Among 8 crystals that contain hafnium, we look for one whose effective hole mass equals 1.56 mₑ, within 0.02 mₑ, calculating one candidate after another with PBE+D3(BJ) in the unnamed plane-wave code. Earlier calculations provide the following values of the band gap for the candidates.

```
candidate,band gap (eV)
HfS2 (CdI2 type),0.8
ZrHfS4 (P2/m),0.7
Hf4SeS7 (P3m1),0.7
Zr3HfP4I4 (P3m1),1.4
ZrHf2Se2S4 (Cm),0.5
Hf2Sn2Se3S5 (Cm),0.8
ZrHf2SnO8 (I-42m),3.7
HfPtS4 (P2/m),0.7
```

Among crystals that contain hafnium, a larger band gap mostly goes with a larger effective hole mass, according to earlier results. The search uses this to choose among the candidates.

A calculation on ZrHfS4 opens the search and returns 0.64 mₑ. This is too low, so the next candidate has a larger band gap: Zr3HfP4I4, at 1.4 eV. It gives 1.07 mₑ. Since the value is too low, the next choice is ZrHf2SnO8, with a larger band gap of 3.7 eV. The calculation returns 1.55 mₑ. This crystal matches the target of 1.56 mₑ, so no further candidate is needed.